Finding the right formation energy among crystals of space group Pm-3m

We look for a formation energy of −1.8578 eV/atom, within 0.0700 eV/atom, among 10 crystals of space group Pm-3m. The formation energy is calculated with PBEsol in Quantum ESPRESSO 7.5, one candidate at a time. Here is the volume per atom of each candidate, as found in earlier calculations.

| candidate | volume per atom (Å³) |
|---|---|
| K4IF3 | 27.8 |
| Nb15In | 17.7 |
| Cu3NF3 | 10.2 |
| La4BiSb3 | 33.9 |
| GePb3Se4 | 26.7 |
| K8SeS3 | 33.5 |
| CsK3Br4 | 38.5 |
| K4HF3 | 19.0 |
| Hf3WC4 | 11.6 |
| Cs4Cl3F | 38.2 |

Among crystals of space group Pm-3m, a larger volume per atom mostly goes with a lower formation energy, according to earlier results. That helps us pick the next candidate. Our first calculation is for La4BiSb3. It gives −1.2099 eV/atom. Too high. The next candidate should have a larger volume per atom. We choose CsK3Br4, whose volume per atom is 38.5 Å³, and get −1.8476 eV/atom. The search is over after two runs: this crystal is the one we were looking for.